We want to find the pressure at which GaAlP2 (P3m1) has a density of 3.863 g/cm³, to within 0.030 g/cm³, using LDA calculations in VASP. Calculations are available only at the following settings: 0, 5, 10 and 20 GPa.

The search opens with a run at 0 GPa, which gives 3.309 g/cm³. With the result too low, we can rely on a simple physical fact: pressure raises the density. The setting that this suggests next is 10 GPa, and it gives 3.627 g/cm³. A linear estimate from the last two points puts the target near 17.4 GPa, so we run at 20 GPa, the closest setting, and obtain 3.881 g/cm³. The result lies within the tolerance of the target value, so no further runs are needed.

The following table gathers the runs described in this section, arranged in the order in which they were performed.

```
pressure (GPa)  density (g/cm³)
0                         3.309
10                        3.627
20                        3.881
```